## Finding the share of K replaced by Na that gives CsK3 (P4/mmm) a chosen lattice parameter c

The task is to find the share of K replaced by Na at which CsK3 (P4/mmm) has a lattice parameter c of 9.9232 Å. A deviation of 0.0600 Å is allowed. Each run uses PBE+D3(BJ) in CP2K 2026.2. Settings in between cannot be run. The allowed settings are 0, 33.3, 66.7 and 100 %.

At 100 %, the first run gives 9.7761 Å. The first run was made at an extreme setting. Its result was too low. That leaves only the settings on one side. The next choice is 33.3 %, which gives 10.9706 Å. One result at 33.3 % and one at 100 % enclose the target. The next setting, 66.7 %, lies between them. It gives 9.9158 Å. The value lies within the tolerance. We stop after three runs. To hit exactly 9.9232 Å, the setting would be about 66.5 %. This follows from interpolation between the runs.